## Tuning the strain normal to the plane of Cd2TeSe (R3m) by biaxial strain in the (0001) plane

This search concerns Cd2TeSe (R3m): which biaxial strain in the (0001) plane gives a strain normal to the plane of 2.69 %, within 0.30 %? Each run is a PBE calculation in SIESTA 5.4.2. We can only run the calculations at -3, -1.5, +1.5 and +3 %.

At +3 %, the first result is −2.51 %.

So far the result is too low. We know that a crystal that is stretched in a plane usually gets thinner across it, so the next run uses −1.5 %. It gives 1.23 %.

From the last two runs, a linear estimate points to −3.3 %. Rounding to the nearest available setting, we run at −3 % and obtain 2.55 %.

This is within the tolerance, so the search ends here.